**Searching crystals of space group P-3m1 for a crystal with a target transverse speed of sound**

Goal: a transverse speed of sound of 2.900 km/s (tolerance 0.050 km/s) among 8 crystals of space group P-3m1. Method: MACE-MPA-0 in MACE, one candidate per run. Below, each candidate is shown with its mean atomic mass, known in advance.

```
candidate   mean atomic mass (u)
Pb3SeS2                    127.4
HfCrN2                      64.6
AlGa2InO6                   37.7
Sn3SeS2                     83.2
LaYTi2O6                    42.0
TaNbC                       95.3
Ge3SeS2                     60.2
CaMg2Ni3H9                  18.3
```

Earlier results for crystals of space group P-3m1 show that those with a higher mean atomic mass mostly have a lower transverse speed of sound. I use this to guide the choice.

My first calculation was for AlGa2InO6. It gave 3.535 km/s.

Since the value exceeds the target, I took HfCrN2, whose mean atomic mass is higher at 64.6 u. The result was 2.890 km/s.

With this result inside the tolerance, I have found the crystal, after two runs.